Using UPET 0.3.1 with PET-OMAD-S, we search for the biaxial strain in the (11-20) plane at which ZrHfC2 (R-3m) has a density of 9.453 g/cm³, to within 0.020 g/cm³. Runs can be done at 0, +0.8, +1.6 and +2.4 %, but not at any setting in between or beyond.

A first calculation at 0 % yields 9.765 g/cm³. The current result is too high. Given that stretching a crystal usually lowers its density, the setting +0.8 % is the sensible next step, and it yields 9.662 g/cm³. A straight line through the last two runs reaches the target at about +2.42 %. The nearest available setting is +2.4 %, which gives 9.446 g/cm³. That is close enough to the target of 9.453 g/cm³, so the search ends after three runs.